TaNbO5 (Pm): vary biaxial strain in the (001) plane until the volume per atom is 13.674 Å³ (tolerance 0.020 Å³). Calculated with LDA using SIESTA. Runs are available only at 0, +0.8, +1.6 and +2.4 %.

The first calculation, at 0 %, gives 13.518 Å³. +1.6 % was chosen next because stretching a crystal usually gives it more volume and the value so far is too low. It gives 13.816 Å³.

From a linear fit to the last two runs, target near +0.84 %. Closest setting +0.8 % gives 13.662 Å³. The result is close enough to 13.674 Å³. Search ends.

All runs described above, in the order they were made:

| strain (%) | volume per atom (Å³) |
|---|---|
| 0 | 13.518 |
| 1.6 | 13.816 |
| 0.8 | 13.662 |